Finding the pressure at which Sb2Te2S (R3m) reaches a given volume per atom

Runs with PET-OMat-S+D3(BJ) in UPET were made to find the pressure at which Sb2Te2S (R3m) had a volume per atom of 28.0 Å³, within 0.2 Å³. Only the settings 0, 1.5, 3 and 6 GPa were available for the runs.

The first run, at 0 GPa, gave 29.0 Å³. At this point the result was too high. It is known that pressure lowers the volume per atom. The search therefore moved to 3 GPa, which gave 27.1 Å³. A linear estimate from the last two runs put the target at about 1.6 GPa, so the next run was made at the nearest available setting, 1.5 GPa. It gave 27.9 Å³. This value was accepted as within the tolerance, which ended the search.